Search over biaxial strain in the (001) plane for a set volume per atom in LuAu (CsCl type)

The target is a volume per atom of 20.73 Å³ for LuAu (CsCl type), with a tolerance of 0.04 Å³. The setting varied is biaxial strain in the (001) plane. Each run is a PBEsol calculation in the unnamed plane-wave code. Only -1.5, 0, +1.5 and +3 % can be used as settings.

At +1.5 %, the first result is 21.36 Å³. So far the result is too high. Since stretching a crystal usually gives it more volume, the search moves to 0 %. The value there is 21.04 Å³. A straight line through the last two runs reaches the target at about -1.5 %. The nearest available setting is -1.5 %. It gives 20.75 Å³. This is within the tolerance of the target. The search ends.